Which crystal should we pick? The candidates are 11 crystals of space group C2/m. The goal is a formation energy of -0.830 eV/atom, within 0.080 eV/atom. We compute the formation energy of each candidate separately, with PBEsol in SIESTA.

Each candidate's mean atomic mass is known in advance. The table gives it:

| candidate | mean atomic mass (u) |
|---|---|
| Zr3Si2O10 | 32.7 |
| Mg3Te2S | 60.0 |
| CoPd5 | 98.5 |
| Mg2Ge3 | 53.3 |
| Ta2NbAlCo8 | 79.4 |
| YSc6InN8 | 36.6 |
| Nb2S5 | 49.4 |
| Ta2S5 | 74.6 |
| Mg3Te2Se | 67.8 |
| CoPt2Rh | 138.0 |
| SrZrAl8 | 39.5 |

We can use a trend seen in crystals of space group C2/m. Those with a higher mean atomic mass mostly have a higher formation energy.

We begin with CoPd5. Its calculated formation energy is 0.027 eV/atom. Since the value exceeds the target, the next candidate should have a lower mean atomic mass. This is Mg3Te2Se, at 67.8 u, which yields -0.986 eV/atom. A linear estimate from the last two results points to a mean atomic mass near 72.5 u. The closest remaining candidate is Ta2S5, with 74.6 u. Its result is -0.794 eV/atom. This is close enough. Ta2S5, with -0.794 eV/atom, meets the target. We needed three runs.